**TaNbSe5 (Cm): volume per atom against strain along [001] under uniaxial stress**

For TaNbSe5 (Cm), the volume per atom is to be brought to 31.312 Å³ within 0.090 Å³ by choosing the strain along [001] under uniaxial stress. Runs use PBE in GPAW 26.7.0. Calculations are limited to -3, -1.5, 0, +1.5 and +3 %.

A first run is made at 0 %. It gives 31.861 Å³. The value so far is too high. Since stretching a crystal usually gives it more volume, the next setting is -3 %, on the side this points to. It gives 30.938 Å³. Drawing a straight line through the last two results puts the target near -1.8 %. At -1.5 %, the nearest available, the value is 31.375 Å³. That is within the tolerance, so the search ends here.